PBE0 calculations in VASP, one candidate at a time, are used to find which of 11 crystals of three elements reaches a minimum direct gap of 5.96 eV within 0.20 eV. All crystal structures had been relaxed with PBE prior to these calculations. For guidance, the mean atomic mass of each candidate is listed:

```
candidate  structure  mean atomic mass (u)
YGaN2          P-4m2                  46.7
In2SbAs         P3m1                 106.6
ScGaO3           R3c                  32.5
In2AsP         P-4m2                  83.9
MgSnO3           R-3                  38.2
ZrSiC2        P6_3mc                  35.8
LuNbO4         P-4m2                  55.3
ScInN2          R-3m                  46.9
SnSiO4          Cmmm                  35.1
SiPbO4          P2_1                  49.9
Ga2InSb3        P3m1                 103.3
```

Earlier results for crystals of three elements show that a higher mean atomic mass mostly goes with a smaller minimum direct gap, which guides the choice.

1. First, LuNbO4 is calculated: 4.08 eV.
2. Since the value lies below the target, we turn to ScGaO3, whose mean atomic mass is lower at 32.5 u. It gives 6.03 eV.

The search stops here: this is the crystal sought.